We look for the biaxial strain in the (11-20) plane at which CoCu3 (R-3m) has a density of 8.993 g/cm³. A deviation of up to 0.020 g/cm³ is accepted. Each run is an MEAM calculation with LAMMPS. Only the settings -4.5, -3, -1.5 and 0 % are available for runs.

Run 1 is at 0 % and gives 8.869 g/cm³. The search stands at a value that is too low. It is known that stretching a crystal usually lowers its density. Following that, the next setting is -1.5 %. It gives 9.004 g/cm³. That is close enough to 8.993 g/cm³. We stop after two runs.